The task was to find the pressure at which the volume per atom of NbMoO5 (Amm2) reached 13.619 Å³, within 0.030 Å³. This was answered with calculations using PBE in the unnamed plane-wave code. Runs could be carried out only at 0, 2, 4, 6 and 8 GPa.

We started at 0 GPa, which gave 13.755 Å³.
The value at that point was too high. Since pressure lowers the volume per atom, the next run used 4 GPa, which gave 13.463 Å³.
Drawing a straight line through the last two results gave about 1.9 GPa for the target. The run at 2 GPa, the nearest possible setting, gave 13.604 Å³.
This was close enough to the target, and we stopped the search at that point.